### Finding the strain along [100] under uniaxial stress that gives Ga2AsP (Cm) its target volume per atom

At which strain along [100] under uniaxial stress does the volume per atom of Ga2AsP (Cm) hit 21.684 Å³, within 0.020 Å³? We find out by running PBEsol calculations in Quantum ESPRESSO. The settings available for runs are -1.5, 0, +1.5 and +3 %, and only those.

Our first run is at 0 %. It comes out at 21.349 Å³.
So far the result is too low. We know that stretching a crystal usually gives it more volume, so that points to +3 % as the next setting. It gives 21.683 Å³.
The search ends here, since this is within the tolerance. Total: two runs.